Finding the thickness of a film with (100) faces that gives Ta4WC5 (I4/m) the wanted surface energy

This entry searches for the thickness of a film with (100) faces at which the surface energy of Ta4WC5 (I4/m) is 2.116 J/m², allowing 0.020 J/m². PBE calculations in CP2K supply the values. For reference, the settings that can be run are 3.5, 7.1, 10.6 and 14.1 Å. Values in between cannot be computed directly.

The run at 14.1 Å comes out at 2.007 J/m². Only one direction is open now. The first run used the setting at the edge of the range and fell short, so the next run uses 10.6 Å. Its result is 2.038 J/m². The direction was right, the step too short. At 7.1 Å the value is 2.112 J/m². The target of 2.116 J/m² is now met within the tolerance, so the search ends after three runs.